### Tuning the volume per atom of Al2AsP (R3m) by biaxial strain in the (0001) plane

At what biaxial strain in the (0001) plane does Al2AsP (R3m) have a volume per atom of 23.2 Å³, within 0.1 Å³? PET-MAD-S 1.6 runs in UPET are used to find out. At 0, +1.5, +3 and +4.5 % a run is possible, and at no other setting.

Starting at 0 % yields 21.7 Å³. Current value: too low. It is known that stretching a crystal usually gives it more volume. Accordingly, +1.5 % comes next and gives 22.2 Å³. Drawing a straight line through the last two results puts the target at about +4.5 %. The run at +4.5 %, the nearest setting, gives 23.2 Å³. This lies within the tolerance. Done in three runs.